At which share of Mo replaced by Al does the density of WMoN2 (Cm) come to 11.0 g/cm³, within 0.1 g/cm³? We answer this with PET-OMat-S calculations in UPET. Runs are available at 0, 33.3, 66.7 and 100 % and at no other setting.

The search begins at 33.3 %, which gives 11.8 g/cm³. The result is too high. One point does not fix the direction, so we test 100 %, which yields 10.3 g/cm³. From the last two runs, a linear estimate puts the target at about 69 %. The run at 66.7 %, the nearest available setting, returns 11.0 g/cm³. This falls inside the tolerance, and no further run is needed.